**Which strain along a shortest lattice vector under uniaxial stress gives Sb2Te2Se (single layer) the desired band gap**

We ask at which strain along a shortest lattice vector under uniaxial stress the band gap of Sb2Te2Se (single layer) reaches 0.62 eV, within 0.01 eV. r2SCAN calculations in GPAW answer this. All geometries had been optimized with PBE before this work. Calculations are available only at 0, +1, +2 and +3 %.

The search begins at 0 %, with a result of 0.84 eV. The search began at an end of the available settings. That result exceeds the target. The next candidate is +2 %, on the only side left. It yields 0.72 eV. A linear estimate from the last two runs gives about +3.7 %. We run at +3 %, the closest setting, and obtain 0.62 eV. This value is close enough to 0.62 eV. The search is complete after three runs.

Below, the runs appear in the order in which they were carried out.

| strain (%) | band gap (eV) |
|---|---|
| 0 | 0.84 |
| 2 | 0.72 |
| 3 | 0.62 |